We ask at which biaxial strain in the (0001) plane the mean nearest-neighbour distance of Zn3SeS2 (P3m1) reaches 2.350 Å, within 0.001 Å, and answer this with PBEsol calculations in GPAW. Calculations are available only at the following settings: 0, +1.5, +3 and +4.5 %.

A first calculation at +4.5 % gives a value of 2.362 Å.

The current value is too high, and the physics offers a clear guide here: stretching a crystal usually moves its atoms apart. Following this, the search turns to +1.5 %, where the value is 2.350 Å. The value falls within the tolerance, and the search stops here, having used two runs.